Selecting from crystals that contain niobium by formation energy

Problem: which of 12 crystals that contain niobium has a formation energy of -1.9575 eV/atom, within 0.1000 eV/atom? We calculate the formation energy one candidate at a time, with SevenNet-0 in SevenNet.

For each candidate, the mean nearest-neighbour distance is known from earlier work. We list them here.

```
candidate	mean nearest-neighbour distance (Å)
Mg2ScNbO6 (Pmm2)	1.93
TaNbVN3 (Amm2)	2.18
NbAg3 (Cu3Au type)	2.95
KNaNbSbO6 (F-43m)	2.17
TiNbRuMo (F-43m)	2.74
Nb2Cr2SiC3 (P3m1)	2.15
NbMoN2 (P-6m2)	2.23
NbW2 (Fmmm)	2.73
NbMo2 (Fmmm)	2.71
NbBiO4 (Cmmm)	2.07
Hf2TiNbO8 (Pmmm)	2.05
Hf2TiNbN4 (Cmmm)	2.20
```

Earlier results for crystals that contain niobium show a trend. Those with a larger mean nearest-neighbour distance mostly have a higher formation energy. We use this to guide the choice.

1. Step 1: calculate Nb2Cr2SiC3. The result is -0.2882 eV/atom.
2. That value is too high. A smaller mean nearest-neighbour distance should help, so we try Mg2ScNbO6 (1.93 Å). The result is -2.6254 eV/atom.
3. A linear estimate from the last two results suggests a mean nearest-neighbour distance of about 1.99 Å. Among those left, Hf2TiNbO8 is nearest, at 2.05 Å. Its result is -3.1316 eV/atom.
4. This is unexpected. The result for Hf2TiNbO8 is further from the target, although its mean nearest-neighbour distance pointed the other way. Other factors besides the mean nearest-neighbour distance must matter. We carry on. We are below the target. We therefore move to a larger mean nearest-neighbour distance. The candidate NbBiO4 has 2.07 Å and gives -1.9757 eV/atom.

This is within the tolerance. So this crystal is the one we were looking for.